## Y2ScInN4 (P2/m): density as controlled by biaxial strain in the (001) plane

The aim is to find the biaxial strain in the (001) plane at which Y2ScInN4 (P2/m) has a density of 6.40 g/cm³ (tolerance 0.01 g/cm³). Calculations were run with PBEsol in Quantum ESPRESSO. The available settings are limited to -2.4, -1.6, -0.8 and 0 %.

Starting at 0 %, the value obtained is 6.25 g/cm³.

The value so far is too low. Since stretching a crystal usually lowers its density, the next run used -1.6 %, which gave 6.40 g/cm³.

That lies close enough to 6.40 g/cm³, and the search stops after two runs.